To find the share of Ni replaced by Co at which the net spin moment per atom of Fe2Ni3 (Immm) comes to 1.64 μB (within 0.03 μB), I did a series of PBEsol calculations with SIESTA 5.4.2. Before these calculations, I relaxed the structures with PBE. Runs are possible at 0, 33.3, 66.7 and 100 % and at no setting in between.

At 0 %, the first result was 1.45 μB. After the first result came back too low at an end of the range, the search could only go one way. 33.3 % was next in line and returned 1.65 μB. That was close enough, so the search ended after two runs. For exactly 1.64 μB, interpolating between the runs suggests roughly 31.6 %.